InP (zinc blende): longitudinal speed of sound against biaxial strain in the (110) plane

Target: longitudinal speed of sound of InP (zinc blende) at 4.77 km/s ± 0.01 km/s. Variable: biaxial strain in the (110) plane. Method PBEsol, program Quantum ESPRESSO. Runs are available only at -2, -1, 0, +1 and +2 %.

Run 1, at 0 %: 4.79 km/s.

Too high. One run does not show the direction, so a second run at -2 %: 4.89 km/s.

Wrong direction. Next at +2 %, on the other side: 4.66 km/s.

Target lies between the results at 0 % and +2 %. Next run at +1 %: 4.73 km/s.

The two neighbouring settings 0 % and +1 % bracket the target of 4.77 km/s, yet both results are outside the tolerance, so the search stops here. Nearest result: 4.79 km/s, for 0 %. Linear estimate of where the target would be reached: +0.3 %.